The question here is at which biaxial strain in the (110) plane the volume per atom of InSb (zinc blende) reaches 33.714 Å³, within 0.070 Å³. We answer it with LDA calculations in SIESTA 5.4.2. The available settings are limited to -1.6, -0.8, 0, +0.8 and +1.6 %.

We start at -1.6 % and get 33.337 Å³.

Our current value is too low, and stretching a crystal usually gives it more volume. The search therefore moves to 0 %, which gives 33.993 Å³.

A linear estimate from the last two runs points to about -0.68 %. The nearest setting we can use is -0.8 %, and it gives 33.666 Å³.

This is close enough to the target, and no further runs are needed.